The target is a density of 8.08 g/cm³ for Mn2FeCo (F-43m), with a tolerance of 0.03 g/cm³. The biaxial strain in the (111) plane is varied, and each setting is calculated with MACE-MPA-0 in MACE. Only the values -2, -1, 0, +1 and +2 % can be sampled in the calculations.

A first run at +1 % yields 8.22 g/cm³. The value so far is too high. We know that stretching a crystal usually lowers its density. The next run therefore used +2 %. It gave 8.07 g/cm³. This value is close enough to the target. The search is complete after two runs.